The volume per atom of ZrTiSi2 (Pmn2_1) as a function of biaxial strain in the (010) plane: locating the target

We want the biaxial strain in the (010) plane at which the volume per atom of ZrTiSi2 (Pmn2_1) comes to 16.66 Å³, give or take 0.02 Å³, and we are finding it with PBE in VASP 6.6.1. For now, the set of settings we can run is limited to -0.8, 0, +0.8 and +1.6 %.

Starting from 0 %, we get 16.35 Å³. So far the result is too low. Since stretching a crystal usually gives it more volume, we moved to +1.6 % next, and that gave 16.67 Å³. With that inside the tolerance, we can stop. The search used two runs altogether. If we interpolate between the runs, a value of exactly 16.66 Å³ corresponds to about +1.550 %.